The question was which of 8 crystals of space group I4mm that contain sulfur would give a density of 5.1 g/cm³, with a tolerance of 0.2 g/cm³. Candidates were calculated one after the other with MACE-MPA-0 in MACE 0.3.16.

For all candidates, the mean atomic mass was available in advance, as listed in the following table.

| candidate | mean atomic mass (u) |
|---|---|
| Sn5Te2SeS2 | 99 |
| TaNbS5 | 62 |
| Ba4BiPS | 117 |
| Ge5Te2SeS2 | 76 |
| Pb5Te2SeS2 | 143 |
| TaSbS5 | 66 |
| Hg5Te2SeS2 | 140 |
| BaCa2PbBiSbS | 112 |

Earlier results for crystals of space group I4mm that contain sulfur showed that those with a higher mean atomic mass mostly had a higher density, and this guided the choice of candidates.

The calculation for the first candidate, TaSbS5, gave 3.1 g/cm³. With the result too low, we chose Sn5Te2SeS2, whose mean atomic mass of 99 u was higher. Its calculation gave 5.6 g/cm³. Since the value was too high, the next candidate had a lower mean atomic mass. This was Ge5Te2SeS2, with a mean atomic mass of 76 u, and it gave 5.2 g/cm³. This was the crystal we had been looking for, and the search ended there.